You want to know what strain along [001] under uniaxial stress brings the volume per atom of ZnSnPbSe4 (I-4) to 30.237 Å³, give or take 0.030 Å³. I find out with PET-OMAD-S in UPET 0.3.1. I can run the calculations at -2, -1, 0, +1 and +2 % and at no other settings.

My first run is at 0 %. It gives 30.101 Å³.

At this point the result is too low, and stretching a crystal usually gives it more volume. That points to +2 %, and the run there gives 30.400 Å³.

From the last two runs, a linear estimate gives about +0.9 %. The nearest available setting is +1 %, and there I get 30.247 Å³.

That result is close enough to 30.237 Å³, and the search ends after three runs.

I put all the runs described so far into the following table, in the order I made them.

```
strain (%)  volume per atom (Å³)
0                         30.101
2                         30.400
1                         30.247
```